**Screening sheets that contain selenium for a given minimum direct gap**

Among 12 sheets that contain selenium, one with a minimum direct gap of 0.493 eV, within 0.030 eV, is sought. Calculations use PBE+D3(BJ) in the unnamed code, for one candidate at a time. Earlier calculations provide the mean nearest-neighbour distance for each candidate, as listed in the table.

| candidate | form | mean nearest-neighbour distance (Å) |
|---|---|---|
| Sn3Se5S | 4 layers | 2.68 |
| In2SeS | 4 layers | 2.60 |
| Bi2Se3 | 2 layers | 2.90 |
| HfSn2SeS5 | 2 layers | 2.57 |
| Bi3SbTe5Se | 2 layers | 3.00 |
| Bi2TeSeS | 3 layers | 2.90 |
| ZrHf2Se4S2 | single layer | 2.60 |
| GeSn2Se5S | 3 layers | 2.60 |
| GaInSeS | 2 layers | 2.51 |
| GaInSe2 | parallel, Se over Se | 2.57 |
| W3Se2S4 | 2 layers | 2.44 |
| Zr2HfSe6 | 3 layers | 2.67 |

Among sheets that contain selenium, earlier results link a larger mean nearest-neighbour distance to a smaller minimum direct gap in most cases. This guides the search.

For In2SeS, the first candidate, the minimum direct gap is 0.889 eV. This is too high. So a crystal with a larger mean nearest-neighbour distance is next: Sn3Se5S, with a mean nearest-neighbour distance of 2.68 Å. It gives 0.664 eV. The value exceeds the target. A larger mean nearest-neighbour distance is called for. Bi2Se3 has 2.90 Å and gives 0.534 eV. By a straight line through the last two results, the target needs a mean nearest-neighbour distance of about 2.97 Å. We pick Bi3SbTe5Se, whose mean nearest-neighbour distance of 3.00 Å is closest. It gives 0.506 eV. This is the crystal that was sought.